Task: find the pressure at which Rh (fcc) has a density of 12.74 g/cm³, within 0.02 g/cm³. The runs use PBEsol in Quantum ESPRESSO 7.5. Runs are possible only at 0, 2, 4, 6 and 8 GPa.

At 0 GPa, the first run gives 12.63 g/cm³. The value so far is too low. We know that pressure raises the density. So the next setting is 4 GPa. It gives 12.79 g/cm³. The last two runs give a straight line. It reaches the target at about 2.8 GPa. We run at 2 GPa, the nearest setting, and get 12.71 g/cm³. No setting meets the target. The settings 2 GPa and 4 GPa are neighbours, and 12.74 g/cm³ lies between their results. Neither is close enough. The nearest is 2 GPa, which gives 12.71 g/cm³. Linear interpolation puts the target at about 2.8 GPa.